At which thickness of a hydrogen-capped film with (110) faces does Ge (diamond) attain a minimum direct gap of 0.829 eV (tolerance 0.060 eV)? This is addressed with PBE calculations performed in CP2K. Calculations are available only at the following settings: 4, 6, 8 and 10 Å.

The first setting, 8 Å, yields 1.098 eV.

The value exceeds the target, and the direction of change is not yet known. A run at 10 Å gives 0.831 eV. With this result inside the tolerance, the search concludes after two runs.